A target formation energy among crystals of four elements

Which of 13 crystals of four elements has a formation energy of -1.032 eV/atom, within 0.100 eV/atom? The formation energy is calculated with r2SCAN in VASP, one candidate at a time. Earlier calculations give the mean nearest-neighbour distance of each candidate, as listed below.

| candidate | structure | mean nearest-neighbour distance (Å) |
|---|---|---|
| Sr2HfTaO6 | I4/m | 2.154 |
| Ga4SbAsP2 | P-42m | 2.431 |
| TaNbBi2O8 | P2/c | 1.937 |
| Ba3Ti2SnO9 | P4/mmm | 2.166 |
| TaVWP3 | Cm | 2.426 |
| Mg3Zn5CdSe9 | P31m | 2.485 |
| Sr2InPO6 | P4/mmm | 2.014 |
| Sc2GaInN4 | C2/m | 2.206 |
| Ta4PtSnC4 | P3m1 | 2.145 |
| ScGe2SbTe5 | Cm | 2.798 |
| TiTaNbN3 | C2/c | 2.129 |
| Al8Sb3As3P2 | P3m1 | 2.480 |
| Zn5Hg3SeS7 | P3m1 | 2.383 |

Among crystals of four elements, a larger mean nearest-neighbour distance mostly goes with a higher formation energy, according to earlier results. The choice of candidate follows this. Calculated first, ScGe2SbTe5 gives a formation energy of -0.408 eV/atom. Since the value is too high, Mg3Zn5CdSe9 follows, with its smaller mean nearest-neighbour distance of 2.485 Å. The result is -1.030 eV/atom. Its result matches the target of -1.032 eV/atom within the tolerance, and the search stops after two runs.